**Candidate crystals with the cubic perovskite structure for a prescribed band gap**

The search covers 9 crystals with the cubic perovskite structure. The target is a band gap of 4.0 eV with a tolerance of 0.1 eV, and each candidate is calculated singly with HSE06@PBE in GPAW. The geometries used here come from an earlier relaxation with PBEsol. The mean atomic mass of each candidate needs no new calculation. It is given in the table below.

```
candidate  mean atomic mass (u)
KPbCl3                    70.53
TlPbBr3                  130.26
AgNbO3                    49.75
CaZrO3                    35.86
SrZrO3                    45.37
NaTaO3                    50.39
CsGeBr3                   89.05
LaInO3                    60.35
SiPbO3                    56.66
```

Earlier results for crystals with the cubic perovskite structure show that the mean atomic mass and the band gap mostly move in opposite directions. This trend guides the choice of candidates. The first candidate is CsGeBr3. Its band gap comes out as 0.8 eV. The value falls short of the target, so the search moves to a lower mean atomic mass. The next candidate, CaZrO3, has 35.86 u. It yields 5.3 eV. The last two results define a straight line that meets the target at a mean atomic mass near 51.23 u. The candidate NaTaO3, with 50.39 u, comes closest. The calculation gives 4.1 eV. This crystal is therefore the one sought, and the search ends.